I searched for the share of Si replaced by Ge at which the volume per atom of SiO2 (P6_3/mmc) comes to 20.2 Å³, with a tolerance of 0.2 Å³, running PBEsol in VASP. My runs are limited to 0, 25, 50, 75 and 100 %, with nothing in between.

My first run was at 0 %, which gives 17.1 Å³.

A run at one limit of the range gave a value that is too low. The search can only move inward from there. Next comes 25 %, with a result of 18.0 Å³.

Fitting a straight line to the last two points puts the target near 86 %, so I ran the closest available setting, 75 %, and got 19.8 Å³.

Right direction, not far enough. Going on to 100 % gives 20.8 Å³.

So the search ends without a match. The neighbours 75 % and 100 % straddle 20.2 Å³, and neither is close enough. I would report 75 %, which gave 19.8 Å³, and note that a linear estimate places the target near 85 %.